Aim: find which of 9 crystals that contain molybdenum reaches a formation energy of −0.51 eV/atom, give or take 0.01 eV/atom. Method PBE+D3(BJ), program VASP 6.6.1, one crystal at a time.

From earlier calculations I already have the mean nearest-neighbour distance of each candidate:

```
candidate,structure,mean nearest-neighbour distance (Å)
MoSnTeSe3,P3m1,2.75
LiMo3S6,P-3m1,2.43
ReMoSe3S,P3m1,2.48
VMoTe3S,P3m1,2.59
Mo3Te2S4,Cm,2.47
WMo3TeSe7,P3m1,2.55
YMoSe3,P3m1,2.55
W3MoTe3Se4S,Pm,2.55
Mo4Te3Se5,Cm,2.57
```

In earlier results for crystals that contain molybdenum, mean nearest-neighbour distances and formation energies mostly rise together, a larger mean nearest-neighbour distance with a higher formation energy. That guides which candidate I try.

I begin with Mo3Te2S4 and get −0.74 eV/atom.

Too low, so next a crystal with a larger mean nearest-neighbour distance: VMoTe3S, at 2.59 Å. It gives −0.44 eV/atom.

The linear estimate from the last two results is a mean nearest-neighbour distance of roughly 2.56 Å. The closest remaining candidate is Mo4Te3Se5, at 2.57 Å. Result: −0.51 eV/atom.

This is the crystal I was looking for, and the search ends after three runs.